**Screening films that contain titanium by density of states near the Fermi level**

We look for a density of states near the Fermi level of 0.65 states/eV per atom, within 0.02 states/eV per atom, among 11 films that contain titanium, calculating one candidate at a time with PBE in CP2K. The table below lists the mean nearest-neighbour distance of every candidate, taken from earlier calculations.

| candidate | crystal structure | film | mean nearest-neighbour distance (Å) |
|---|---|---|---|
| Ti2Ir2Si3Ge(010) | – | 9 Å, Ge at the surface | 2.422 |
| ZrTi2(10-10) | P6/mmm | 16.1 Å | 2.775 |
| TiSiGe(001) | C2/c | 4.3 Å | 2.528 |
| TiSi(010) | – | 8 Å, Ti at the surface | 2.617 |
| Ti2PdSi2Ge(010) | – | 9 Å, Pd at the surface | 2.579 |
| TiNbSi2(100) | Immm | 5.4 Å | 2.583 |
| Zr3Ti2Si10(001) | – | 9 Å, Ti at the surface | 2.514 |
| TiAl3Ga(001) | – | 10 Å, Ga at the surface | 2.708 |
| HfTi2N3(001) | Immm | 18.3 Å | 2.128 |
| HfTiSi2(010) | P2_1/m | 3.7 Å | 2.544 |
| HfTiV2S4(010) | – | 12 Å, Hf at the surface | 2.372 |

Among films that contain titanium, a larger mean nearest-neighbour distance mostly goes with a higher density of states near the Fermi level, according to earlier results. This helps us choose.

Starting with Zr3Ti2Si10(001), we get a density of states near the Fermi level of 0.42 states/eV per atom. This lies below the target. A crystal with a larger mean nearest-neighbour distance comes next, namely TiAl3Ga(001) (2.708 Å), and the result is 0.64 states/eV per atom. That matches 0.65 states/eV per atom closely enough, and we have found our crystal.